The volume per atom of Ba2TaBiO6 (Fm-3m) is to reach 15.842 Å³ within 0.010 Å³. The biaxial strain in the (110) plane needed is found by calculations with PBEsol in VASP. Runs are possible only at -0.5, 0, +0.5 and +1 %.

The first run, at +0.5 %, gives 15.922 Å³. -0.5 % comes next, because the value is too high and stretching a crystal usually gives it more volume. It yields 15.757 Å³. The last two runs, joined by a straight line, put the target near +0.02 %. At 0 %, the closest setting available: 15.840 Å³. The search is complete after three runs, as this result lies within tolerance.